## Which of the crystals that contain oxygen has the longitudinal speed of sound we want

We have 12 crystals that contain oxygen and want one whose longitudinal speed of sound is 7.1 km/s, give or take 0.1 km/s. We calculate the longitudinal speed of sound for one candidate after another with SevenNet-l3i5 in SevenNet.

We know the volume per atom of every candidate from earlier calculations. The table shows them.

```
candidate          volume per atom (Å³)
MgZnGa4O8 (F-43m)                10.799
YCd4SbO4 (P4/mmm)                18.655
NaSbO2 (R-3m)                    14.463
LiTa2AgO6 (R3)                   11.889
Ca2Ir2SO5 (Cm)                   12.656
AlIrO4 (I4_1md)                  10.112
Sc2CoMoO6 (C2/m)                 12.363
ScTaSi2O8 (I-4m2)                10.649
LuScTa2O8 (P2)                   12.335
Zn2CdNiO4 (Cm)                   13.421
LaSbO4 (Cmc2_1)                  14.045
Al4CdSnO8 (C2/m)                 11.493
```

We lean on a trend from earlier results. In crystals that contain oxygen, the ones with a larger volume per atom mostly show a lower longitudinal speed of sound, and that tells us where to look. We begin with Ca2Ir2SO5 and get 5.1 km/s. Too low. We move to a smaller volume per atom and take AlIrO4, whose volume per atom is 10.112 Å³. It gives 7.0 km/s. This crystal fits 7.1 km/s, and the search ends here after two runs.